Biaxial strain in the (0001) plane needed for a target band gap in HfSeS (P3m1)

Search over biaxial strain in the (0001) plane for HfSeS (P3m1). Goal: band gap = 0.615 eV within 0.010 eV. Runs: PBE+D3(BJ), GPAW 26.7.0. Runs are available only at -0.5, 0, +0.5 and +1 %.

At 0 %: 0.542 eV. Value too low. Probe at −0.5 % to find the direction: 0.465 eV. Estimate by straight line: +0.47 %. Next run at +0.5 %: 0.618 eV. That meets the tolerance. No further runs needed.